## Tuning the lattice parameter a of MgCo6Ge6 (P6/mmm) by share of Ge replaced by Si

We look for the share of Ge replaced by Si that brings the lattice parameter a of MgCo6Ge6 (P6/mmm) to 4.990 Å, to within 0.007 Å, with PBEsol calculations run in the unnamed code. Calculations are limited to the settings 0, 33.3, 66.7, 83.3 and 100 %.

At 83.3 %, the first result is 4.868 Å. The value is too low, and with only one run the direction is open, so a second run is made at 100 %. Result: 4.846 Å. Since the step went the wrong way, 66.7 % on the other side is next. It gives 4.898 Å. The linear estimate from the last two runs is about 8 %, so the next run is at 0 %, the closest available setting: 4.993 Å. The result is close enough to 4.990 Å, and the search ends here.